Calculations with PBE+D3(BJ) in the unnamed code were used to find the share of Br replaced by Cl at which the mean nearest-neighbour distance of As2SeSBr2 (P2_1/m) came to 2.517 Å, to within 0.002 Å. Runs were available for 0, 25, 50, 75 and 100 %, and only for these.

At 50 %, the starting point, the result was 2.498 Å. Since the result was too low and a single run gave no direction, a second run followed at 25 %. The result was 2.509 Å.

From the last two runs, a linear estimate placed the target near 7 %. Since 0 % was the closest available setting, it was used, giving 2.518 Å. Since this met the target within the tolerance, the search was complete after three runs.